## Finding the pressure that gives CuAgSn (I4mm) a target density

Target: a density of 9.244 g/cm³ ± 0.070 g/cm³ for CuAgSn (I4mm). The setting varied is pressure, and each run is a PET-OMat-S calculation in UPET. The available settings are limited to 0, 4, 8 and 16 GPa.

At 0 GPa, the starting point, the result is 8.824 g/cm³. The value so far is too low. Since pressure raises the density, the next run used 8 GPa, which gave 9.588 g/cm³.

A straight line through the last two runs reaches the target at about 4.4 GPa. The nearest available setting is 4 GPa, which gives 9.243 g/cm³. The result falls within the tolerance, which completes the search.